**Finding the strain along [001] under uniaxial stress that gives Ga4SnSe7 (Pc) the wanted volume per atom**

Using VASP with r2SCAN, I searched for the strain along [001] under uniaxial stress at which the volume per atom of Ga4SnSe7 (Pc) comes to 27.257 Å³, within 0.020 Å³. Calculations were possible at -1, -0.5, 0, +0.5 and +1 %, and at no other settings.

The first calculation, at 0 %, gives 27.106 Å³. The value so far is too low. Since stretching a crystal usually gives it more volume, the next run goes to +1 %, which gives 27.263 Å³.

This one is inside the tolerance, and the search ends with two runs. For exactly 27.257 Å³, interpolation between the runs gives roughly +0.962 %.